Which of the crystals of four elements has the band gap I was after

The question is which of 8 crystals of four elements has a band gap of 5.70 eV, within 0.20 eV. I calculated the band gap one candidate at a time with HSE06 in the unnamed code. For each candidate, the formation energy is known from earlier calculations and is shown below.

| candidate | formation energy (eV/atom) |
|---|---|
| CoPtSiGe (Pmc2_1) | −0.4677 |
| La2ScGaO6 (C2/m) | −3.2342 |
| ThLaPt4Si4 (Cmmm) | −1.1700 |
| La2ScInO6 (C2/m) | −3.1210 |
| La2ScAlO6 (C2/m) | −3.5457 |
| Zn2Sn2Sb3P (C2) | −0.1368 |
| TaNbH2O6 (R3) | −1.9639 |
| LiLuRhSb (F-43m) | −1.0192 |

For crystals of four elements, earlier results show that those with a higher formation energy mostly have a smaller band gap, so I used that to guide the choice.

1. For CoPtSiGe, my first candidate, the band gap is 0.00 eV.
2. To bring the value up, La2ScGaO6 is chosen for its lower formation energy (−3.2342 eV/atom). Result: 5.58 eV.

This is the one, and the search ends here.